Among 10 crystals that contain gallium, one with a band gap of 1.89 eV, within 0.06 eV, is sought. Each candidate gets its own HSE06@PBE calculation in GPAW 26.7.0. Relaxation was done separately, with PBE, ahead of these calculations. Each candidate is listed with its mean atomic mass, which is already known.

| candidate | structure | mean atomic mass (u) |
|---|---|---|
| GaIn3P4 | P-4m2 | 67.3 |
| GaSbN2 | R3m | 54.9 |
| Sr3GaN3 | P6_3/m | 53.5 |
| Al5GaN6 | R3 | 24.1 |
| Ga3AlAs4 | P3m1 | 67.0 |
| Al3GaAs3P | Cm | 50.8 |
| YGaN2 | R-3m | 46.7 |
| Ga2InN3 | Cmc2_1 | 49.4 |
| Ga4AsP3 | P-43m | 55.8 |
| AlGaIn2P4 | Fmm2 | 56.3 |

For crystals that contain gallium, earlier calculations found a smaller band gap mostly where the mean atomic mass is higher. The next candidate is picked on that basis.

A first calculation for YGaN2 gives 2.72 eV. Since the value is too high, Ga4AsP3 is tried next for its higher mean atomic mass of 55.8 u. It gives 1.92 eV. With 1.92 eV for Ga4AsP3, the search ends after two runs.